Searching crystals that contain ruthenium for a given density

Among 11 crystals that contain ruthenium, we seek a density of 6.562 g/cm³, within 0.300 g/cm³. Each trial is one PBEsol calculation in the unnamed code.

The mean atomic mass of each candidate is already known:

| candidate | mean atomic mass (u) |
|---|---|
| Ta2CoRu (P4/mmm) | 130 |
| La2TiRuO6 (P4/mmm) | 52 |
| RuMo (WC type) | 99 |
| RuWO5 (P4/nmm) | 52 |
| K2NbRuO6 (Fm-3m) | 37 |
| BaCaGaRuO6 (F-43m) | 44 |
| TaAl2Ru3 (P4/mmm) | 90 |
| Ni3RuSi4 (Pm) | 49 |
| PdRuSi2 (P2_1) | 66 |
| TiAlRu (I4mm) | 59 |
| CoRu2 (P-62m) | 87 |

For crystals that contain ruthenium, earlier results show that those with a higher mean atomic mass mostly have a higher density, so the choice follows mean atomic mass. The first candidate is TaAl2Ru3, with a density of 10.616 g/cm³. Too high, so the next pick has a lower mean atomic mass: La2TiRuO6, 52 u, giving 7.224 g/cm³. A linear estimate places the target at about 45 u in mean atomic mass. Of the remaining crystals, BaCaGaRuO6 (44 u) is nearest. Result: 6.177 g/cm³. A straight line through the last two results puts the target at a mean atomic mass of about 47 u. Of the crystals left, Ni3RuSi4 comes nearest (49 u), and it gives 6.620 g/cm³. This is the crystal sought, found after four runs.